At which biaxial strain in the (010) plane does the volume per atom of Ta3Nb3C2N4 (Pm) come to 11.690 Å³, within 0.010 Å³? This is found out here by a series of calculations with PBE, carried out in VASP. It should be kept in mind that runs are possible at -1.5, -1, -0.5 and 0 % and at no other settings.

At 0 %, the first run gives 11.787 Å³. So far the result is too high. It is known that stretching a crystal usually gives it more volume. Accordingly, -0.5 % is tried next, and 11.695 Å³ is obtained. The difference from the target, 11.690 Å³, is now within the tolerance, so the search can be ended.